The aim is to find the share of Mg replaced by Ca at which Mg4CdO5 (Immm) has a lattice parameter c of 15.90 Å, to within 0.07 Å. Calculations use MACE-MPA-0 in MACE. Runs are possible only at 0, 25, 50, 75 and 100 %.

The search begins at 100 %, which gives 16.96 Å. The search started at an end of the range. That result is too high. The remaining settings all lie on one side. We run 75 % next and obtain 16.65 Å. A straight line through the last two runs reaches the target at about 15 %. The nearest available setting is 25 %. It gives 15.88 Å. This value is within the tolerance of the target. The search took three runs in total.

Table of all runs, in the order carried out:

```json
[
  {"share replaced (%)": 100, "c (Å)": 16.96},
  {"share replaced (%)": 75, "c (Å)": 16.65},
  {"share replaced (%)": 25, "c (Å)": 15.88}
]
```